## CuIrMo2 (Pmm2): search over pressure for a target mean nearest-neighbour distance

The question was at which pressure the mean nearest-neighbour distance of CuIrMo2 (Pmm2) came to 2.660 Å, within 0.001 Å. This was answered by PET-OMAD-S calculations in UPET. Settings available for the runs: 0, 2, 4, 6 and 8 GPa. Nothing in between could be run.

The first run, at 6 GPa, gave 2.653 Å. The value so far was too low. Since pressure usually brings the atoms closer together, the next run used 4 GPa, on the side this pointed to, and gave 2.660 Å. This result was close enough to the target of 2.660 Å, within the tolerance, and the search was finished.